# Finding the biaxial strain in the (001) plane that sets the mean nearest-neighbour distance of Ge5C3 (Cm)

Goal: find the biaxial strain in the (001) plane that gives Ge5C3 (Cm) a mean nearest-neighbour distance of 1.9316 Å, to within 0.0030 Å. Each run is a PET-MAD-S 1.6 calculation in UPET. We can only run the calculations at -1.5, 0, +1.5 and +3 %.

First run: 0 %, giving 1.9133 Å. Because stretching a crystal usually moves its atoms apart, a result that is too low calls for a move toward +1.5 %. That run gives 1.9257 Å. Right direction, but too short. We continue to +3 % and get 1.9391 Å. No setting meets the target. +1.5 % and +3 % are neighbours, and the target of 1.9316 Å lies between their results. Neither is within the tolerance. The closest is +1.5 %, with 1.9257 Å. A straight line between the two reaches 1.9316 Å at about +2.2 %.